Which strain along [110] under uniaxial stress gives RbCl (CsCl type) a minimum direct gap of 5.03 eV, within 0.01 eV? Runs with PBEsol in VASP 6.6.1 settle the question. Calculations are available only at the following settings: 0, +1.2, +2.4 and +3.6 %.

The search begins at +1.2 %, with a result of 4.99 eV. Since the value is too low and its trend unknown, a second run is made at 0 %. It yields 5.03 eV. This is within the tolerance, which ends the search after two runs.